## Finding a crystal with a chosen electron affinity among films with (110) faces

We calculate the electron affinity of 10 films with (110) faces one by one with LDA in Quantum ESPRESSO 7.5 until one reaches 2.9 eV within 0.1 eV. The calculations start from crystal structures relaxed with r2SCAN.

The table below collects the band gap of every candidate from earlier calculations.

\begin{tabular}{lrrr}
\hline
candidate & crystal structure & film & band gap (eV) \\
\hline
LaVO4(110) & I4\_1/amd & 10.5 Å & 2.841 \\
SiO2(110) & C222\_1 & 13.1 Å & 2.022 \\
Na2PtH6(110) & Fm-3m & 10.2 Å & 3.450 \\
SnO2(110) & rutile & 13.5 Å & 0.886 \\
CdSe(110) & zinc blende & 8.8 Å & 1.202 \\
BP(110) & zinc blende & 9.6 Å & 0.374 \\
ZnO(110) & zinc blende & 11.3 Å & 1.073 \\
SnC(110) & zinc blende & 8.9 Å, H-capped & 1.748 \\
MgTe2(110) & Pa-3 & 12.4 Å & 0.886 \\
Ba2S3(110) & I4\_1md & 8.3 Å & 2.021 \\
\hline
\end{tabular}

The choice follows a trend from earlier results for films with (110) faces: where the band gap is larger, the electron affinity is mostly smaller.

We begin with BP(110), which gives 5.4 eV.

We continue with SiO2(110), whose band gap is larger at 2.022 eV, because the last result is too high. This yields 5.1 eV.

The result is too high. A larger band gap points to Na2PtH6(110), with 3.450 eV, and the calculation gives 2.9 eV.

The value lies within the tolerance, so this is the crystal in question and no further candidates need checking.